**Tuning the minimum direct gap of SiGeN2O (Cm) by strain along [010] under uniaxial stress**

To establish the strain along [010] under uniaxial stress at which the minimum direct gap of SiGeN2O (Cm) equaled 4.696 eV to within 0.020 eV, a series of HSE06@PBE calculations was run in GPAW 26.7.0. Structural relaxation had been performed beforehand with PBE. Only the settings -1.5, 0, +1.5 and +3 % were available for the calculations.

We started at 0 % and obtained 4.928 eV.

As the value lay above the target and its dependence on the setting was not yet known, a second point at +3 % was calculated. It gave 4.688 eV.

This met the target of 4.696 eV within the tolerance, completing the search after two runs.

Interpolated between the runs, the value of 4.696 eV corresponded to a setting of about +2.90 %.